At which biaxial strain in the (100) plane does the band gap of ZrHfTi2O8 (C222) reach 2.260 eV, within 0.004 eV? This section answers the question with PBEsol calculations in GPAW 26.7.0. The crystal structures used in these calculations had previously been relaxed with r2SCAN. Calculations are available only at -2, -1, 0, +1 and +2 %.

The first run, at -1 %, gives 2.214 eV. The value falls short of the target, but one run alone does not reveal the direction to go. A second run at +1 % gives 2.263 eV. This lies within the tolerance, and the search ends after two runs. By interpolation between the runs, the setting for exactly 2.260 eV is about +0.88 %.